This search looks for the biaxial strain in the (010) plane giving Au4Mo (C2/m) a density of 17.622 g/cm³, with a tolerance of 0.010 g/cm³. Each run is a PBEsol calculation in VASP. Runs can only be done at -1, 0, +1 and +2 %. Nothing in between is available.

A first calculation at -1 % comes out at 17.711 g/cm³. 0 % was chosen next because stretching a crystal usually lowers its density and the last value was too high. It comes out at 17.617 g/cm³. Inside the tolerance, so no further runs are needed. Two runs in all.